This search goes through 15 crystals of space group P3m1 that contain sulfur one at a time, calculating the density with PBE in Quantum ESPRESSO 7.5, until one reaches 4.759 g/cm³ within 0.200 g/cm³.

Each candidate's mean atomic mass is already on hand and is given in the table below.

```
candidate    mean atomic mass (u)
Li4S3O                       17.5
Cd6TeSe2S3                   88.0
Cd4Hg2Te5S                  126.7
MnCd4S5                      66.5
Cd3Hg3Se5S                  113.8
Hg6TeSe4S                   139.9
CdHgSeS                     106.0
MnCdS2                       57.9
MnZn4S5                      47.7
Cd6TeSe4S                    95.8
RbLiSO                       35.1
Mg3Cd3Se2S4                  58.0
SnPb2SeS2                   112.7
Cd2HgSeS2                    94.8
Zn6TeSe4S                    72.3
```

Earlier results for crystals of space group P3m1 that contain sulfur show that those with a higher mean atomic mass mostly have a higher density, which guides the choice here.

1. The calculation for Cd2HgSeS2, the first candidate, gives 5.718 g/cm³.
2. That is too high, so a crystal with a lower mean atomic mass is next: Zn6TeSe4S, whose mean atomic mass is 72.3 u. It gives 5.025 g/cm³.
3. Linear estimate from the last two results: a mean atomic mass of about 63.7 u. The closest remaining candidate is MnCd4S5, at 66.5 u, which gives 4.361 g/cm³.

Search closed without a match. On the results so far and the rule guiding the search, the crystal sought should have a mean atomic mass between 66.5 u and 72.3 u, but none of the untried candidates falls in that range. The nearest result was that of Zn6TeSe4S, at 5.025 g/cm³.